We look for the pressure that brings the change in volume per atom of AgAu4Pd (P-6m2) to -1.935 %, with a tolerance of 0.200 %. Each run uses PBEsol in SIESTA 5.4.2. For this task, you pick your runs from 3, 6, 9 and 12 GPa and from nothing else.

The first run, at 12 GPa, gives -6.368 %. The first value is too low, and the setting behind it already lies at the edge of the range. The remaining candidates all lie on one side, and 6 GPa comes next. It yields -3.551 %.

Drawing a straight line through the last two results puts the target near 2.6 GPa. The run at 3 GPa, the nearest setting, gives -1.820 %. With this result the search is complete.